Tuning the mean nearest-neighbour distance of In4CdAs4Se (R3m) by share of In replaced by Tl

Question: at which share of In replaced by Tl does the mean nearest-neighbour distance of In4CdAs4Se (R3m) reach 2.7219 Å, within 0.0030 Å? Calculations with PBE in the unnamed code are used to answer it. Runs are available only at 0, 25, 50, 75 and 100 %.

The first run, at 0 %, gives 2.6633 Å. The first run used the setting at one end of the range, and its value came out too low. Only settings on one side remain, so 50 % is next. It gives 2.6941 Å. From the last two points, a linear estimate places the target at about 95 %. The run at 100 %, the closest setting, returns 2.7240 Å. Result within tolerance: 100 %, giving 2.7240 Å. Runs made: three runs.